Target: a band gap of 0.812 eV, within 0.100 eV, among 12 crystals of space group R3m. Candidates are computed in turn with r2SCAN+D3(BJ) in the unnamed plane-wave code. Known mean atomic mass of the candidates:

```
candidate	mean atomic mass (u)
ZnAl3GaCdO8	33
Zn3CdSe2S2	66
TiTe2	101
ZnSnSe2	86
MoO2	43
MoSeS	69
ZnAlInO4	39
ZnHgTeSe	118
CdHg4Te4Se	150
Al3Ga2As5	60
NbTe2	116
TiSe2	69
```

For crystals of space group R3m, earlier results suggest that the band gap is mostly smaller where the mean atomic mass is higher, so the choice follows the mean atomic mass. First candidate: ZnAlInO4, with a band gap of 2.444 eV. This is too high. The next candidate should have a higher mean atomic mass. ZnSnSe2, at 86 u, gives 0.818 eV. With this result the search has found its crystal, after two runs.